This work finds, by PBEsol calculations with VASP, the biaxial strain in the (0001) plane for which the mean nearest-neighbour distance of GaInSbN (R3m) equals 2.175 Å to within 0.001 Å. Within this study, simulations are restricted to -1, 0, +1 and +2 %.

At 0 %, the initial calculation yields 2.182 Å. The value so far is too high. Since stretching a crystal usually moves its atoms apart, the next run uses −1 % and gives 2.175 Å. Agreement with the target of 2.175 Å is within the tolerance, which concludes the search after two runs.